This brief records a search among 11 crystals of two elements for a band gap of 3.3 eV (tolerance 0.1 eV). Each candidate is calculated in turn with Elk at the PBEsol+U level. Prior to these calculations, all structures were relaxed using PBEsol. The table below gives the known mean atomic mass for every candidate.

| candidate | structure | mean atomic mass (u) |
|---|---|---|
| MgS | zinc blende | 28.18 |
| ZnO | rock salt | 40.69 |
| BeS | zinc blende | 20.54 |
| HgS | zinc blende | 116.33 |
| ZnSe | zinc blende | 72.18 |
| ZnS | P6_3mc | 48.72 |
| ZnTe | zinc blende | 96.49 |
| CdS | zinc blende | 72.23 |
| ZnTe | P6_3mc | 96.49 |
| CaO | rock salt | 28.04 |
| SrO | rock salt | 51.81 |

Earlier results for crystals of two elements show that those with a higher mean atomic mass mostly have a smaller band gap. This relation guides the choice of the next candidate. The first result, for HgS, is 0.0 eV. Being too low, the last result points to a lower mean atomic mass. CaO, with 28.04 u, is calculated next and gives 3.5 eV. A straight line through the last two results puts the target at a mean atomic mass of about 33.09 u. Of the remaining candidates, MgS comes closest (28.18 u), and it gives 3.3 eV. With this result inside the tolerance, the crystal is identified and the search stops.